# Finding the biaxial strain in the (0001) plane at which Li2MgMn3O8 (R-3m) reaches a target mean nearest-neighbour distance

At which biaxial strain in the (0001) plane does the mean nearest-neighbour distance of Li2MgMn3O8 (R-3m) come to 1.924 Å, within 0.001 Å? This was determined from PBE calculations in VASP 6.6.1. Only the settings -2.4, -1.6, -0.8 and 0 % are accessible in the present set of runs.

Our initial setting of 0 % gives 1.930 Å. At this stage the result was too high. It is known that stretching a crystal usually moves its atoms apart, so −1.6 % was chosen next, giving 1.916 Å. At −0.8 %, the setting closest to the linear estimate of −0.69 %, the result is 1.924 Å. No further settings were tried, as this value falls within the tolerance. The search thus required three runs.